The task is to find, among 8 crystals that contain titanium, one with an electronic permittivity of 5.56 ± 0.10. The candidates are calculated one after another with PBEsol in VASP.

Earlier calculations give the following values of band gap for the candidates.

| candidate | structure | band gap (eV) |
|---|---|---|
| TiGe3O8 | P2/m | 1.3 |
| CaTiF6 | Fm-3m | 4.8 |
| TiO2 | P6_422 | 3.4 |
| SrZrTiSnO6 | F-43m | 2.3 |
| HfTiS4 | I-4 | 1.6 |
| ZrHf2TiO8 | Cmmm | 2.6 |
| TiSi2SnO8 | I-4m2 | 2.8 |
| Li8TiO6 | R-3 | 3.4 |

For crystals that contain titanium, earlier results suggest that a larger band gap usually comes with a lower electronic permittivity, so the choice follows that trend. The calculation for TiSi2SnO8, the first candidate, gives an electronic permittivity of 4.79. The last value is too low. Choosing a smaller band gap leads to SrZrTiSnO6, with a band gap of 2.3 eV, which gives 6.92. The last two points, taken on a straight line, give about 2.6 eV as the band gap for the target. The nearest remaining crystal is ZrHf2TiO8, at 2.6 eV, and it yields 5.52. With a result this close to 5.56, this crystal is the one looked for, and the search is complete.